# The minimum direct gap across crystals that contain aluminium: finding a match to a target

We have 10 crystals that contain aluminium and want one with a minimum direct gap of 0.8 eV, give or take 0.2 eV. The minimum direct gap is obtained from G0W0@PBEsol calculations in VASP, for one candidate after another. The geometries used here come from an earlier relaxation with PBEsol.

The table below gives the known mean atomic mass of each candidate.

```
candidate,mean atomic mass (u)
Al2GaN3 (P-3m1),28
LiMgAlF6 (P312),19
Al2GaInN4 (Pm),37
AlGaIn2N4 (Pm),48
VAlO4 (I4_1/a),24
YAl2InN4 (P3m1),39
ScAl2N3 (P3m1),23
Ga3AlN4 (P3m1),37
AlGa3Sb4 (P-43m),90
AlN (zinc blende),20
```

For crystals that contain aluminium, previous results suggest that the minimum direct gap is mostly smaller where the mean atomic mass is higher. The choice is guided by this. We start with YAl2InN4, whose minimum direct gap comes out as 2.3 eV. The value exceeds the target, so we turn to a crystal with a higher mean atomic mass. For AlGaIn2N4, at 48 u, the result is 1.4 eV. The result lies above the target. We therefore move to AlGa3Sb4, with a higher mean atomic mass of 90 u, and obtain 0.9 eV. This is the crystal we were looking for, and the search ends here.